### Finding the biaxial strain in the (001) plane that gives Mg2ZnCdO4 (P4/mmm) the wanted minimum direct gap

This memo describes a search for the biaxial strain in the (001) plane at which Mg2ZnCdO4 (P4/mmm) has a minimum direct gap of 3.92 eV, within 0.02 eV. Each run is a calculation with HSE06 in VASP. The calculations were performed on crystal structures previously relaxed with PBEsol. Only the settings -3, -1.5, 0, +1.5 and +3 % can be used for the calculations.

A first run at -1.5 % gives 4.00 eV. The result is too high. To see which way to move, a second run is made at +1.5 %, giving 3.77 eV. The straight line through the last two points crosses the target at about -0.5 %. Running at 0 %, the closest available setting, gives 3.93 eV. This meets the tolerance, and no further runs are needed.

For reference, all runs are collected in the following table in the order they were made.

```json
[
  {"strain (%)": -1.5, "minimum direct gap (eV)": 4.00},
  {"strain (%)": 1.5, "minimum direct gap (eV)": 3.77},
  {"strain (%)": 0, "minimum direct gap (eV)": 3.93}
]
```